The question is at which pressure the lattice parameter a of CaPd2 (cubic Laves) reaches 7.5985 Å, within 0.0100 Å. This can be answered with calculations using r2SCAN in GPAW. Of all the settings one might want, only 0, 4, 8 and 12 GPa can actually be computed.

The first run, at 12 GPa, gives 7.4554 Å. The value so far is too low. Since pressure usually shortens the lattice parameters, the next setting to try is 4 GPa, which gives 7.5968 Å. That falls within the tolerance around the target, which ends the search.